Calculations with HSE06+D3(BJ) in the unnamed plane-wave code were made, one candidate at a time, to find which of 9 crystals that contain yttrium had a band gap of 5.0 eV within 0.2 eV. These calculations used structures relaxed previously with PBEsol.

The table below lists the known mean atomic mass of each candidate.

| candidate | mean atomic mass (u) |
|---|---|
| Ho3YN4 (Pm-3m) | 79.97 |
| Y2ScGaN4 (R3m) | 43.56 |
| YNbO4 (P-4m2) | 40.97 |
| Y3InN4 (C2/m) | 54.70 |
| YSc3InN5 (I4mm) | 40.86 |
| YAlN2 (P3m1) | 35.98 |
| YScO3 (R-3c) | 36.37 |
| YScAlInO6 (R3) | 37.17 |
| Y2ScAlO6 (R3) | 34.57 |

Among crystals that contain yttrium, earlier results had shown that the band gap was mostly smaller where the mean atomic mass was higher. The candidates were picked with this in mind.

The search began with Y2ScGaN4, which gave 1.5 eV. The result was too low. Next came Y2ScAlO6, with a lower mean atomic mass of 34.57 u, which gave 6.5 eV. A straight line through the last two results put the target at a mean atomic mass of about 37.27 u. Of the candidates left, YScAlInO6 came nearest, at 37.17 u, and gave 5.1 eV. Its result matched 5.0 eV within the tolerance, which made it the crystal looked for.